Here are 12 crystals of space group Pm. We want one whose formation energy comes to -0.4944 eV/atom, within 0.0400 eV/atom. Candidates are calculated one after another with r2SCAN+D3(BJ) in VASP 6.6.1.

For each candidate, the mean nearest-neighbour distance comes from earlier calculations. They are listed below.

```
candidate    mean nearest-neighbour distance (Å)
WMoSe2S2                                    2.44
ZrTaW2SeS7                                  2.44
Sn4Se3S5                                    2.60
PtSnSe3S                                    2.50
In2BiSbTe6                                  2.97
YTaSe5S                                     2.50
InSb3Te6                                    2.98
Bi2Sb2Te5Se                                 2.95
In4Se3S                                     2.60
W4Te7Se                                     2.72
VSnSe2S2                                    2.46
YTaSe3S3                                    2.43
```

Among crystals of space group Pm, a larger mean nearest-neighbour distance usually goes with a higher formation energy. The search uses this as a guide.

1. The search opens with In2BiSbTe6. Its formation energy is -0.2898 eV/atom.
2. The result is too high. The next pick is Bi2Sb2Te5Se, with a smaller mean nearest-neighbour distance of 2.95 Å. It returns -0.2214 eV/atom.
3. With Bi2Sb2Te5Se, the value went the wrong way. The mean nearest-neighbour distance clearly does not tell the whole story. We continue. Since the value is too high, W4Te7Se is tried next because of its smaller mean nearest-neighbour distance of 2.72 Å. Its result is -0.1491 eV/atom.
4. Against expectation, the result for W4Te7Se drifts away from the target. So the mean nearest-neighbour distance is only part of the picture. The search carries on. Being too high, the last result points to a smaller mean nearest-neighbour distance. PtSnSe3S, with 2.50 Å, is calculated next and gives -0.4713 eV/atom.

This crystal matches -0.4944 eV/atom closely enough. The search is over.